Tuning the volume per atom of Ti2Nb3Mo3 (Pmm2) by biaxial strain in the (010) plane

The aim of this series is to determine at which biaxial strain in the (010) plane the volume per atom of Ti2Nb3Mo3 (Pmm2) reaches 16.821 Å³, within 0.020 Å³. Calculations with PET-MAD-S 1.6 in UPET are used to answer this. Calculations can be carried out only at the following settings: -1.2, 0, +1.2 and +2.4 %.

The initial run was made at +1.2 % and produced 17.005 Å³.

The value obtained so far is too high. Since stretching a crystal usually gives it more volume, the next run was made at 0 %, which gives 16.834 Å³. The result is within the tolerance, so no further runs are required.